Identifying a crystal with a target elastic constant C11 among crystals that contain indium

We sought, among 16 crystals that contain indium, a crystal with an elastic constant C11 of 78.61 GPa to within 10.00 GPa. Candidates were calculated one after another with SevenNet-0 using SevenNet.

Earlier calculations provide the mean nearest-neighbour distance for all candidates, as summarised below.

| candidate | mean nearest-neighbour distance (Å) |
|---|---|
| ScInCdO4 (R3m) | 2.136 |
| Ga3InN4 (Pm-3m) | 2.218 |
| GaIn5As2N4 (P31m) | 2.219 |
| InCo4Bi (P-6m2) | 2.492 |
| InCu2BTe4 (I-4) | 2.444 |
| Hf6In5 (P6_3/mmc) | 2.994 |
| Sc2Al3In2N7 (R3m) | 2.166 |
| KIn2AgSe2 (P-3m1) | 2.932 |
| InCuF4 (R-3m) | 2.206 |
| In3Co (P6_3/mmc) | 2.662 |
| InCoCu (P3m1) | 2.571 |
| InBPN (P3m1) | 1.814 |
| In3Sb2P (I-4m2) | 2.744 |
| In3SbO6 (R3) | 2.178 |
| In2BAs3 (P3m1) | 2.409 |
| Al2GaInO6 (R3) | 1.922 |

Earlier results for crystals that contain indium show that those with a larger mean nearest-neighbour distance mostly have a lower elastic constant C11. This trend was used to guide the choice among the candidates. We began with GaIn5As2N4, for which the elastic constant C11 is 110.29 GPa. The value lies above the target. The next candidate, InCu2BTe4, has a larger mean nearest-neighbour distance of 2.444 Å and gives 62.35 GPa. Linear estimation from the two most recent results points to a mean nearest-neighbour distance of about 2.368 Å. Among the remaining crystals, In2BAs3, with 2.409 Å, is closest and gave 75.29 GPa. This agrees with the target of 78.61 GPa within the tolerance, so this crystal is the one sought, identified after three runs.